This memo describes a search among 12 films that contain carbon for one with an ionisation energy of 6.8 eV, within 0.2 eV. Candidates are calculated one by one with PBE0@PBE in GPAW 26.7.0. All crystal structures had been relaxed with PBEsol before the present calculations were made.

For each candidate, the band gap is already known from previous calculations and is listed below.

```
candidate	crystal structure	film	band gap (eV)
SiCO4(110)	C222_1	13.3 Å	5.95
RbAsC2N2(100)	–	9 Å, As at the surface	3.89
CsCSN(100)	Pnma	11.9 Å	5.94
NaC(110)	I4_1/acd	11.8 Å	5.18
Rb4PdPtC4(11-20)	P-3m1	5.3 Å	2.12
SiC(110)	zinc blende	12.3 Å, H-capped	3.38
RbPC2N2(100)	–	9 Å, P at the surface	4.53
RbC2N3(100)	–	9 Å, N at the surface	6.40
ZrSiC2(11-20)	P3m1	6.6 Å	1.54
BaCSNCl(010)	P2_1/m	9.2 Å	5.95
Li2CO3(001)	C2/c	8.4 Å	7.49
CO2(0001)	P3_121	4.6 Å	8.51
```

The selection relies on a trend seen in earlier results for films that contain carbon: those with a larger band gap mostly have a higher ionisation energy.

Starting with CO2(0001), the calculation yields an ionisation energy of 11.1 eV. The result lies above the target, so RbPC2N2(100) is taken next because of its smaller band gap of 4.53 eV. It gives 6.1 eV. A straight line through the last two results puts the target at a band gap of about 5.09 eV. Of the remaining candidates, NaC(110) comes nearest (5.18 eV), and it gives 6.3 eV. Drawing a straight line through the two most recent results gives a band gap of roughly 6.80 eV. Among those left, RbC2N3(100) (6.40 eV) is nearest and yields 7.4 eV. Using a linear estimate from the last two results, the target corresponds to a band gap of about 5.73 eV. CsCSN(100) is closest with 5.94 eV, and its calculation yields 6.7 eV. This is the crystal in question, and no further candidates are examined.